# Finding the biaxial strain in the (001) plane that gives Ba2SmCu3O7 (Pmmm) a chosen mean nearest-neighbour distance

The task is to find the biaxial strain in the (001) plane at which Ba2SmCu3O7 (Pmmm) has a mean nearest-neighbour distance of 2.046 Å, give or take 0.002 Å. We use PBEsol in the unnamed plane-wave code and try one setting after another. Only -3, -2, -1 and 0 % are available as settings for the runs, and any answer must be chosen from among them.

At 0 %, the starting point of the search, the result is 2.073 Å. With a value that is too high, we can use what physics tells us to pick the next setting. In this case stretching a crystal usually moves its atoms apart, which points toward -2 %, and that setting gives 2.046 Å. This is close enough to 2.046 Å to count as a match, so no further runs are needed. In total we made two runs.